### Finding the biaxial strain in the (001) plane at which BeS2 (Cccm) reached a chosen effective electron mass

The task was to find the biaxial strain in the (001) plane that brought the effective electron mass of BeS2 (Cccm) to 0.31 mₑ, within 0.01 mₑ. Each run was a PBEsol calculation done in VASP. We could only run calculations at 0, +1.5, +3 and +4.5 %, so we limited the search to these settings.

We began with a run at 0 %, which gave 0.27 mₑ. We had started at one end of the range, and the result there was already too low. Because no setting lay further out on that side, the search could only continue in the other direction. The next run used +1.5 % and returned 0.29 mₑ.

We drew a straight line through the last two results. It crossed the target at about +3.0 %, so we ran the nearest available setting, +3 %, and got 0.32 mₑ. That was close enough, and the search ended here.